# ScIn3Cu4O8 (C2/m): finding the biaxial strain in the (001) plane that gives a chosen volume per atom

For ScIn3Cu4O8 (C2/m), the volume per atom depends on the biaxial strain in the (001) plane. Runs with MACE-MPA-0 in MACE 0.3.16 are used to find where it equals 14.24 Å³, within 0.02 Å³. The available runs are limited to -1.6, -0.8, 0, +0.8 and +1.6 %.

We begin at 0 %. The result is 14.07 Å³. The current value is too low. Since stretching a crystal usually gives it more volume, the setting should move accordingly. The next run uses +1.6 %. Its value is 14.29 Å³.

The target lies between the results at 0 % and +1.6 %. The next run is therefore at +0.8 %, between the two, and gives 14.18 Å³. Between the neighbouring settings +0.8 % and +1.6 %, the result passes the target of 14.24 Å³. Neither setting comes within the tolerance. The closest value belongs to +1.6 % and is 14.29 Å³. An estimate by straight-line interpolation gives about +1.24 % for the target.